Among 11 crystals of four elements, we seek one whose formation energy equals −0.60 eV/atom within 0.09 eV/atom. The formation energy is computed with r2SCAN in the unnamed plane-wave code, for a single candidate per run. We begin from values obtained in earlier calculations. The volume per atom of each candidate is shown below.

```
candidate           volume per atom (Å³)
YAlInN3 (P3m1)                     11.84
AgPbBO4 (I-4)                      13.94
TiNbAlC (P-6m2)                    14.15
TaNb2WO8 (P-1)                     11.57
Cd2Hg2Te3Se (P3m1)                 33.91
Sc4AlGaN6 (C2)                     10.57
ZnAlSeN (R3m)                      15.57
Ba2TaBiO6 (Fm-3m)                  15.93
Sr2TiGeO6 (Fm-3m)                  11.43
Hg2PbSe2S (P-3m1)                  24.41
LaNi2SiSn (I4mm)                   18.47
```

To guide the choice, we rely on a trend seen in earlier results for crystals of four elements: where the volume per atom is larger, the formation energy is mostly higher as well. Run 1: Ba2TaBiO6, which gives −2.75 eV/atom. We are below the target and go to a larger volume per atom: the calculation for Cd2Hg2Te3Se, with a volume per atom of 33.91 Å³, yields −0.38 eV/atom. Since we are above the target, we move to a smaller volume per atom. Hg2PbSe2S, at 24.41 Å³, gives −0.28 eV/atom. The result for Hg2PbSe2S moved away from the target, against the rule of thumb. So the volume per atom is not all that counts. We continue the search. We are above the target and go to a smaller volume per atom: the calculation for LaNi2SiSn, with a volume per atom of 18.47 Å³, yields −0.64 eV/atom. Hence this crystal is the one we set out to find, and the search ends.